### Picking a crystal from the crystals of space group Cm by its effective electron mass

I am searching 9 crystals of space group Cm for an effective electron mass of 0.635 mₑ, within 0.020 mₑ, calculating one candidate at a time with GLLB-SC in GPAW. The structures are not relaxed at this level. I took them from a PBE relaxation done beforehand. Earlier calculations give the following minimum direct gaps for the candidates:

| candidate | minimum direct gap (eV) |
|---|---|
| Ga8SbP7 | 0.7 |
| HfGePb2N4 | 3.8 |
| Ga3As2P | 1.2 |
| Zn2Cd4Te3Se3 | 1.1 |
| Sc2AlGaO6 | 6.5 |
| SrZrO3 | 6.8 |
| Mg2Hg2TeSe3 | 1.0 |
| Ga2B3As2N3 | 1.2 |
| GaAlN2 | 4.4 |

Previous results for crystals of space group Cm link a larger minimum direct gap with a larger effective electron mass in most cases, and I choose the next candidate with that in mind.

Starting with Ga8SbP7, I get an effective electron mass of 0.170 mₑ. The result is below the target, so I picked HfGePb2N4, with a larger minimum direct gap of 3.8 eV. Result: 0.639 mₑ. Good enough: this crystal meets the target, and it took two runs.